This search seeks the pressure at which the volume per atom of CuRh (Cmmm) equals 12.84 Å³ within 0.03 Å³, computed with r2SCAN in GPAW. Calculations are available only at 0, 3, 6 and 12 GPa.

The run at 0 GPa returns 13.18 Å³. Because pressure lowers the volume per atom, a value that is too high points to 3 GPa. It gives 12.99 Å³. A linear estimate from the last two runs points to about 5.4 GPa. We run the nearest setting, 6 GPa, and obtain 12.82 Å³. This is within tolerance of the target, and no further runs are needed.

Runs are summarized below in the sequence in which they were carried out.

```
pressure (GPa)  volume per atom (Å³)
0                              13.18
3                              12.99
6                              12.82
```